### Searching crystals of space group C2/m that contain germanium for a chosen mean nearest-neighbour distance

This search goes through 11 crystals of space group C2/m that contain germanium, calculating one mean nearest-neighbour distance at a time with PBE in VASP, until one comes within 0.04 Å of 2.39 Å.

Before the search begins, the mean atomic mass is known for every candidate. The table lists these values.

```
candidate,mean atomic mass (u)
Hf3GeO8,61.34
Na2GePbS4,56.76
Ge3Sn4,98.96
MgGeC2N4,22.12
GeSb2Te4,118.08
CoGe,65.78
SiGe3O8,31.16
Ge4Sn3Se7,85.67
Mg6ZnGeSe8,57.23
HfSiGe4N8,43.51
Li2GePbS4,52.74
```

Among crystals of space group C2/m that contain germanium, earlier results suggest that the mean nearest-neighbour distance is mostly larger when the mean atomic mass is higher. The search makes use of this trend.

We begin with GeSb2Te4. Its mean nearest-neighbour distance comes out as 2.99 Å. Too high. The next choice is Ge4Sn3Se7, with a lower mean atomic mass of 85.67 u, and it yields 2.85 Å. The value lies above the target. We therefore choose a crystal with a lower mean atomic mass, namely Hf3GeO8 (61.34 u), which gives 2.00 Å. Drawing a straight line through the previous two points, the target should be near a mean atomic mass of 72.50 u. The nearest remaining candidate is CoGe, at 65.78 u, which gives 2.40 Å. This result meets the tolerance, so this crystal is the one we wanted.